Task: find the biaxial strain in the (001) plane at which the density of Hf2N2O (C2/c) reaches 11.147 g/cm³, within 0.020 g/cm³. Calculations use r2SCAN in VASP 6.6.1. No settings other than -3, -2, -1 and 0 % can be run.

Run 1 at 0 %: 10.767 g/cm³.
The result so far is too low, and stretching a crystal usually lowers its density. On that basis the search continues with −1 %, which returns 10.890 g/cm³.
The last two runs, joined by a straight line, point to roughly −3.1 %. Run at −3 %: 11.135 g/cm³.
This is within tolerance of the target, and the search ends.